The Debye temperature of GaIn3P4 (Pm) as a function of share of In replaced by Al

The aim is to find the share of In replaced by Al that brings the Debye temperature of GaIn3P4 (Pm) to 376.16 K, to within 10.00 K. Calculations use r2SCAN in the unnamed code. Runs can only be done at 0, 33.3, 66.7 and 100 %.

We start at 100 % and obtain 520.74 K. Starting from an extreme setting left just one direction open once the first value proved too high. Next in line is 33.3 %, which yields 375.10 K. This lies within the tolerance of the target, so the search ends after two runs. An interpolation between runs gives about 33.8 % for exactly 376.16 K.